At which pressure does the minimum direct gap of Mg2Cd4Te3Se3 (P3m1) hit 0.760 eV, within 0.007 eV? We find out by running RPBE+D3 calculations in GPAW. Before these calculations, the structures were relaxed with a different method, PBEsol. For this study, runs are limited to 0, 1.5, 3 and 6 GPa, with nothing in between.

We start at 6 GPa and get 0.905 eV. Run one was already at the end of the range, and the value was too high. That leaves one direction to go, so the next run used 3 GPa. Result: 0.848 eV. The straight line through the two most recent runs hits the target around -1.6 GPa. At 0 GPa, the nearest available setting, we get 0.762 eV. Good enough: it is inside the tolerance band around 0.760 eV, so no further runs are needed.